Target: an estimated Vickers hardness of 24.1 GPa within 0.8 GPa. Candidates: 11 crystals with the wurtzite structure. Calculations: PET-OMat-S, UPET, one at a time. Earlier calculations give the following values of volume per atom for the candidates.

| candidate | volume per atom (Å³) |
|---|---|
| GaN | 11.75 |
| GaSb | 30.04 |
| AlAs | 23.55 |
| BN | 5.96 |
| GaAs | 23.81 |
| GaP | 20.91 |
| GeSn | 30.07 |
| AlSb | 30.24 |
| BP | 11.77 |
| SiSn | 28.00 |
| InN | 16.09 |

In earlier results for crystals with the wurtzite structure, the estimated Vickers hardness is mostly lower where the volume per atom is larger. This is used to select among the candidates.

1. First candidate: GaAs, with an estimated Vickers hardness of 5.7 GPa.
2. Too low, so a crystal with a smaller volume per atom is next: BP, with volume per atom 11.77 Å³. It gives 23.9 GPa.

This meets the target of 24.1 GPa, so the search ends with this crystal.